## On the choice of share of In replaced by Ga that gives ScIn3O6 (R3) a desired band gap

We ask what share of In replaced by Ga brings the band gap of ScIn3O6 (R3) to 2.156 eV, allowing a deviation of 0.060 eV. The answer is sought through calculations with PBEsol in CP2K. At our disposal are runs at the settings 0, 33.3, 66.7 and 100 % and at no others, and it is within this set that the answer has to be found.

A first calculation at 66.7 % yields 2.582 eV.

The result exceeds the target. With only one run it is not yet known which way the setting should change, so a second run follows at 33.3 %, and it yields 2.156 eV.

That is close enough to 2.156 eV, so no further run is needed.